At which strain along [111] under uniaxial stress does the transverse strain of SrGe2PbO6 (Fm-3m) reach -0.126 %, within 0.030 %? You answer this with r2SCAN calculations in VASP. Only the settings -1.5, -0.75, +0.75 and +1.5 % are available for runs.

Run one uses -1.5 % and returns 0.274 %. So far the result is too high. We know that a crystal that is stretched in one direction usually shrinks across it. This tells us which side to search, and the next run uses -0.75 %, which gives 0.133 %.

Drawing a straight line through the last two results puts the target near +0.63 %. The run at +0.75 %, the nearest setting, gives -0.129 %. With this result the search is complete.